The question addressed is which share of Ir replaced by Pt gives NiIr4 (R-3m) a lattice parameter b of 2.717 Å to within 0.003 Å. The answer comes from a series of SevenNet-l3i5 calculations in SevenNet 0.13.0. Runs are possible only at the following settings: 0, 37.5, 50, 87.5 and 100 %.

At 50 %, the starting point, the result is 2.744 Å. Because the result is too high and one run cannot tell which way to go, 0 % is tried as a second setting, giving 2.715 Å. The target is met at 0 %, with 2.715 Å, and the workflow finishes after two runs.